## Finding the biaxial strain in the (0001) plane at which SiGe4Sn3 (P3m1) has the wanted mean nearest-neighbour distance

Using PBE in GPAW, we search for the biaxial strain in the (0001) plane that brings the mean nearest-neighbour distance of SiGe4Sn3 (P3m1) to 2.5911 Å, accepting any result within 0.0009 Å. The calculations can be done at 0, +0.5, +1 and +1.5 % and at no other settings.

Our first calculation was done at 0 %. It gives 2.5859 Å. Our current value was too low. Physics helps here: stretching a crystal usually moves its atoms apart. That fixes the side of the next setting, +1 %, and the run there gave 2.5975 Å.

Drawing a straight line through the last two results puts the target at roughly +0.45 %. The next run was therefore at +0.5 %, the nearest available setting, and gives 2.5917 Å. The value is within the tolerance, and we stopped the search at this point, after three runs in total.

The runs described so far are summarised below, in the order in which we made them.

<table>
<tr><th>strain (%)</th><th>mean nearest-neighbour distance (Å)</th></tr>
<tr><td>0</td><td>2.5859</td></tr>
<tr><td>1</td><td>2.5975</td></tr>
<tr><td>0.5</td><td>2.5917</td></tr>
</table>